The pressure is sought at which Ca2PI (R-3m) has a minimum direct gap of 2.619 eV, with a tolerance of 0.020 eV. Calculations with HSE06@PBE in GPAW decide the question. Structures: relaxed with PBEsol prior to these calculations. Runs can be performed at 0, 2, 4 and 8 GPa, and at no other setting.

Starting at 0 GPa, the result is 2.772 eV.

An extreme setting was used first and gave a value above the target. The search is thus confined to the settings on the opposite side, of which 2 GPa is taken next. It yields 2.629 eV.

The deviation from 2.619 eV is within the tolerance. The search is complete after two runs.